## Mean nearest-neighbour distance of GaIn3Se2S2 (P3m1) as a function of biaxial strain in the (0001) plane

Which biaxial strain in the (0001) plane gives GaIn3Se2S2 (P3m1) a mean nearest-neighbour distance of 2.543 Å, within 0.001 Å? Runs with PBE+D3(BJ) in VASP settle it. Calculations can be done at -3, -2, -1 and 0 % and at no other setting.

At 0 % the result is 2.552 Å.

The value so far is too high. Since stretching a crystal usually moves its atoms apart, the next setting is -1 %. It gives 2.543 Å. Close enough to the target. Search finished after two runs.